The task was to find the biaxial strain in the (001) plane at which the volume per atom of ZrVC2 (P4/mmm) reached 10.82 Å³, within 0.04 Å³. This was determined with r2SCAN calculations in the unnamed code. The calculations could be set up at -1.5, 0, +1.5 and +3 % and at no other settings.

The first run, at 0 %, gave 11.10 Å³. The last result was too high. The next setting, -1.5 %, was chosen on the side indicated by the fact that stretching a crystal usually gives it more volume. It gave 10.84 Å³. The tolerance was met, and the search ended here.